Using CP2K with LDA, we search for the biaxial strain in the (001) plane at which LaSb (rock salt) has a density of 6.677 g/cm³, to within 0.020 g/cm³. Runs can be done at -3, -2, -1 and 0 %, but not at any setting in between or beyond.

The first run, at -2 %, gives 6.808 g/cm³. The value we have is too high, and we know that stretching a crystal usually lowers its density. That points us to 0 %. This run gives 6.563 g/cm³.

From a straight line through the two latest results, the target should be reached at about -0.9 %. Running at -1 %, the nearest option, gives 6.684 g/cm³. That meets the target of 6.677 g/cm³. The search is complete after three runs.